The task was to find the strain along [001] under uniaxial stress at which the volume per atom of Cd3Se2S (Cm) reached 26.961 Å³, within 0.007 Å³. This was answered with calculations using PBEsol in VASP. Runs could be carried out only at -1.5, -1, -0.5 and 0 %.

A first run was made at 0 %. It gave 27.057 Å³. So far the value had been too high. It is established that stretching a crystal usually gives it more volume, so −1 % was chosen for the next run, and it gave 26.962 Å³. This was within the tolerance, and the search ended there.